We want to find, among 12 crystals of space group Cm that contain sulfur, one with a minimum direct gap of 0.216 eV give or take 0.050 eV. Each candidate is calculated in turn using CP2K with rev-vdW-DF2. Earlier calculations give the volume per atom of all candidates, collected in the following table.

```
candidate,volume per atom (Å³)
W2MoSe3S3,19.634
W2MoSe2S4,19.058
WMoTe2S2,22.671
Hf5Se7S3,23.929
W2Te3S,24.957
SnSeS,25.137
Ge2Sb2S5,24.370
W4Te7S,25.562
Sn5Se7S3,25.850
W2SeS3,18.720
NbReSe2S2,19.740
In6Se5S,29.860
```

Earlier results for crystals of space group Cm that contain sulfur show that those with a larger volume per atom mostly have a smaller minimum direct gap. This guides which candidate to try next.

The first candidate is W2MoSe2S4, and its minimum direct gap comes out at 1.367 eV. Too high, so we pick a candidate with a larger volume per atom. Sn5Se7S3 has 25.850 Å³ and gives 0.530 eV. Above target. Going to a larger volume per atom, we calculate In6Se5S (29.860 Å³) and get 0.193 eV. Since the value is within the tolerance, this is the crystal the search was meant to find.